A bulk modulus target and a screen of crystals of four elements

Which of these 12 crystals of four elements has a bulk modulus of 179.83 GPa, give or take 6.00 GPa? One candidate at a time, SevenNet-0 calculations in SevenNet answer that. Here is the volume per atom for each candidate, taken from earlier calculations:

```
candidate,structure,volume per atom (Å³)
Ti4W2CN,P-3m1,13.31
Na2Li2I2O,I4/mmm,22.78
Ca2LaRuO6,C2/m,14.22
LaScIn2O6,R3,13.85
TaNbAsP,Pm,17.01
TiRuGe2O8,Imm2,10.35
Fe2Co2Ni3Pt,Pmm2,11.67
La3Fe4Ir4B6,Fmm2,13.43
KLaSn2O6,P4/mmm,13.85
Si2GeSnO8,Pm,9.53
BaHfFe2Si2,P4mm,20.09
Ba3Ti2TaO9,P-3m1,13.57
```

The choice is guided by a trend seen in earlier results for crystals of four elements: a larger volume per atom mostly goes with a lower bulk modulus.

Starting with Ba3Ti2TaO9, the result is 145.93 GPa. That is too low, so a crystal with a smaller volume per atom comes next: Fe2Co2Ni3Pt, whose volume per atom is 11.67 Å³. It gives 181.63 GPa. It falls within the tolerance, so the crystal has been found.